# Search over strain along [001] under uniaxial stress for a chosen uniaxial stress of Zn3HgTeS3 (Cm)

This entry records a search over strain along [001] under uniaxial stress for Zn3HgTeS3 (Cm). The target is a uniaxial stress of -0.63 GPa, within 0.08 GPa, and each run is a PBEsol calculation in the unnamed code. The available runs cover -1.5, -0.75, +0.75 and +1.5 % and nothing in between.

I start at +1.5 % and get 0.86 GPa. At this point the value was too high, and it is known that more stretching needs more tensile stress. Following that, I tried +0.75 %, which gave 0.43 GPa. A straight line through the last two runs reaches the target at about -1.10 %. The nearest setting available is -0.75 %, which gives -0.42 GPa. That moved toward the target without reaching it. Next is -1.5 %, further on, which gives -0.82 GPa. No available setting hits the target of -0.63 GPa within the tolerance. It lies between the results of -1.5 % and -0.75 %, which are next to each other. Of these two, -1.5 % comes closest, giving -0.82 GPa. By a straight line between them, the target would be reached at about -1.14 %.